This search goes through 10 crystals with the fluorite structure one at a time, calculating the minimum optical phonon frequency with PET-MAD-S 1.6 in UPET, until one reaches 1091 cm⁻¹ within 9 cm⁻¹. For each candidate, the mean nearest-neighbour distance from earlier calculations is as follows:

<table>
<tr><th>candidate</th><th>mean nearest-neighbour distance (Å)</th></tr>
<tr><td>PtPb2</td><td>2.931</td></tr>
<tr><td>TiSi2</td><td>2.561</td></tr>
<tr><td>NiSi2</td><td>2.325</td></tr>
<tr><td>CdF2</td><td>2.331</td></tr>
<tr><td>CaF2</td><td>2.361</td></tr>
<tr><td>LuH2</td><td>2.156</td></tr>
<tr><td>CoSi2</td><td>2.299</td></tr>
<tr><td>LaN2</td><td>2.494</td></tr>
<tr><td>PbF2</td><td>2.567</td></tr>
<tr><td>ThO2</td><td>2.426</td></tr>
</table>

Going by earlier results for crystals with the fluorite structure, candidates with a larger mean nearest-neighbour distance should mostly have a lower minimum optical phonon frequency, so the choice is made on that basis. Starting with PtPb2, we obtain 95 cm⁻¹. The value is too low, so the next candidate, LuH2, has a smaller mean nearest-neighbour distance (2.156 Å). It yields 1086 cm⁻¹. This is the crystal sought, so the search ends here.